Share of Si replaced by Hf required for a target formation energy in Si3SnO8 (Immm)

The question is which share of Si replaced by Hf brings the formation energy of Si3SnO8 (Immm) to -2.458 eV/atom, with a tolerance of 0.040 eV/atom. It is answered with SevenNet-l3i5 calculations in SevenNet. The available settings are limited to 0, 33.3, 66.7 and 100 %.

The initial run is at 66.7 %. It gives -2.719 eV/atom. A second run at 0 % is needed to establish the direction, since the first value is too low. It gives -2.243 eV/atom. A linear estimate based on the last two runs gives roughly 30 %. The next run uses 33.3 %, nearest to that, and yields -2.453 eV/atom. This meets the target within the tolerance. The search ends after three runs.